I search for the strain along the line at right angles to a shortest lattice vector under uniaxial stress that gives WMoS4 (single layer) a band gap of 1.635 eV, within 0.009 eV. The runs use PBE in ABINIT. Keep in mind that the setup allows -1.5, -0.75, 0, +0.75 and +1.5 % and nothing else.

I start at 0 % and get 1.702 eV. The value lies above the target. To find the direction, I add a run at +0.75 %, which gives 1.641 eV. It falls within the tolerance, which ends the search after two runs.